# Solution: choosing the pressure that gives Sr2HfPbO6 (Fm-3m) its wanted minimum direct gap

Question: which pressure gives Sr2HfPbO6 (Fm-3m) a minimum direct gap of 2.708 eV, within 0.020 eV? It is answered by runs with PBEsol in VASP 6.6.1. Results can be obtained for 0, 1.5, 3 and 4.5 GPa, and for no other settings.

At 0 GPa, the first run gives 2.596 eV.

Result of the first run: too low, at an extreme setting. That leaves the settings on one side only. Next: 3 GPa, which gives 2.814 eV.

A straight line through the last two runs reaches the target at about 1.5 GPa. The nearest available setting is 1.5 GPa, which gives 2.706 eV.

That result is close enough to the target of 2.708 eV, and the search stops after three runs.